We look for the crystal among 12 crystals of space group Cmmm that contain nickel whose density of states near the Fermi level is 0.783 states/eV per atom, within 0.010 states/eV per atom, and calculate the density of states near the Fermi level of one candidate at a time with r2SCAN in the unnamed plane-wave code. For every candidate, the mean atomic mass is available beforehand and appears in the table below.

\begin{tabular}{lr}
\hline
candidate & mean atomic mass (u) \\
\hline
In3Ni2Au & 109.8 \\
In3Ni2Ag & 95.0 \\
Al4Ni3Cu & 43.4 \\
NiCu3 & 62.3 \\
Ba3Ni & 117.7 \\
FeNiH4 & 19.8 \\
Al4Ni3Pt & 59.9 \\
Al3Ni5 & 46.8 \\
SrNi2O3 & 42.2 \\
LaCdNiSi & 84.5 \\
In3Ni2Cu & 87.6 \\
Al4Ni3Ag & 49.0 \\
\hline
\end{tabular}

The search draws on a trend among crystals of space group Cmmm that contain nickel: in earlier results, those with a higher mean atomic mass mostly show a higher density of states near the Fermi level. We begin with In3Ni2Cu and obtain 0.423 states/eV per atom. Too low, so we pick a crystal with a higher mean atomic mass. The choice is Ba3Ni, at 117.7 u, which gives 0.777 states/eV per atom. With this result, the search has found the crystal it looks for.